# Search for a target mean nearest-neighbour distance among crystals that contain bromine

The aim is to find, among 8 crystals that contain bromine, one with a mean nearest-neighbour distance of 2.6341 Å to within 0.0200 Å. Candidates are calculated one after another using PET-OMAD-S in UPET. The table below gives the mean atomic mass of each candidate, which is available in advance.

```
candidate,structure,mean atomic mass (u)
CuBr,rock salt,71.72
Na4Sb3Br3,Cm,69.70
Tl2BrCl,P4/mmm,131.03
Cs3Br2Cl,P-3m1,99.00
Cs2SnI3Br3,Fmm2,111.66
CsKAgBiI2Br4,I-4m2,106.23
Li5BrCl4,I4/mmm,25.64
Mg2GePBr3,P4/mmm,55.99
```

For crystals that contain bromine, earlier results indicate that the mean nearest-neighbour distance is mostly larger where the mean atomic mass is higher. This trend guides the choice. The first candidate is Tl2BrCl, with a calculated mean nearest-neighbour distance of 3.2250 Å. The value is above the target. Moving to a lower mean atomic mass, the search turns to CuBr (71.72 u), which gives 2.6315 Å. That crystal meets the target of 2.6341 Å, and the search stops here.